Volume per atom of WMoSe2S2 (Pm) as a function of biaxial strain in the (001) plane

Goal of this search: a volume per atom of 17.45 Å³ for WMoSe2S2 (Pm), with a tolerance of 0.06 Å³. The setting varied is biaxial strain in the (001) plane. Calculations use SevenNet-l3i5+D3(BJ) in SevenNet. Only a limited set of settings is available. It consists of -4.5, -3, -1.5 and 0 %.

The search begins at -1.5 %, with a result of 17.88 Å³. We know that stretching a crystal usually gives it more volume. The current value is too high. This points to -3 % as the next setting. The result is 17.49 Å³. It meets the tolerance. In total the search took two runs.